I looked for a crystal among 8 sodium-doped crystals whose change in volume per atom is 1.55 %, allowing 0.10 % either way, using CHGNet 0.3.0 in the chgnet package on one candidate at a time. I list the distance to the site's neighbours of each candidate here, as known from earlier calculations.

| candidate | crystal structure | defect | mean distance to neighbours (Å) |
|---|---|---|---|
| KLaTi2O6 | P4/mmm | Na-doped, cell of 40 atoms | 2.8383 |
| BaCl2 | fluorite | Na-doped, cell of 24 atoms | 3.2375 |
| LiOsO3 | R-3c | Na-doped, cell of 40 atoms | 2.1651 |
| MgAlInO4 | R3m | Na-doped, cell of 28 atoms | 2.1652 |
| CuInS2 | I-42d | Na-doped, cell of 40 atoms | 2.6856 |
| CaSi2 | R-3m | Na-doped, cell of 24 atoms | 3.0720 |
| LiNbWO6 | R3 | Na-doped, cell of 36 atoms | 2.4309 |
| CaF2 | fluorite | Na-doped, cell of 24 atoms | 2.4875 |

I rely on a trend seen in earlier results for sodium-doped crystals: those with a larger distance to the site's neighbours mostly have a smaller change in volume per atom. My first calculation is for Na-doped CaSi2. The result is -0.30 %. The result is too low. Next is Na-doped CaF2, whose distance to the site's neighbours is smaller at 2.4875 Å, and it gives 0.37 %. That is too low, so I take a crystal with a smaller distance to the site's neighbours: Na-doped LiOsO3, with 2.1651 Å. It gives 1.49 %. That matches the target of 1.55 %, so the search ends here after three runs.